At which share of Cu replaced by Ag does the lattice parameter c of CuPt (R-3m) come to 13.030 Å, within 0.020 Å? We determine this with PBEsol in GPAW 26.7.0. Only the settings 0, 6.25, 12.5 and 25 % are open to calculation.

Our first run uses 25 % and returns 13.129 Å. A first result above the target at the outermost setting leaves only one direction open. The search therefore turns to 6.25 % and finds 12.818 Å. Between 6.25 % and 25 % the result passes the target, so we run at 12.5 % next. This gives 13.042 Å. The value falls within the tolerance, and the search concludes here.